The aim is to find, among 12 crystals of two elements, one with a Young's modulus of 82 GPa within 4 GPa. Candidates are calculated one after the other with CHGNet 0.3.0 in the chgnet package.

The following table gives each candidate with its volume per atom, taken from earlier calculations.

| candidate | structure | volume per atom (Å³) |
|---|---|---|
| CaNi5 | P6/mmm | 13.6 |
| FeF2 | rutile | 12.8 |
| PtSn2 | fluorite | 23.1 |
| Rb2Se | antifluorite | 44.4 |
| LaPd3 | Cu3Au type | 18.9 |
| ZnS | rock salt | 16.7 |
| WP | WC type | 14.4 |
| Ni3Si | Cu3Au type | 10.7 |
| ScAg | CsCl type | 20.4 |
| CuCl | wurtzite | 19.7 |
| Cu3Pd | Cu3Au type | 12.8 |
| LaAs | rock salt | 29.0 |

Since earlier results for crystals of two elements mostly pair a larger volume per atom with a lower Young's modulus, the candidates are chosen accordingly.

The search begins with PtSn2. Its Young's modulus is 10 GPa. This lies below the target. With its smaller volume per atom of 10.7 Å³, Ni3Si is calculated next and gives 128 GPa. A straight line through the last two results puts the target at a volume per atom of about 15.5 Å³. Of the remaining candidates, WP comes nearest (14.4 Å³) and gives 95 GPa. From a straight line through the two latest results, the target corresponds to a volume per atom of roughly 15.9 Å³. Among the remaining crystals, ZnS (16.7 Å³) is closest. Its result is 81 GPa. This crystal meets the target of 82 GPa within the tolerance, and the search stops.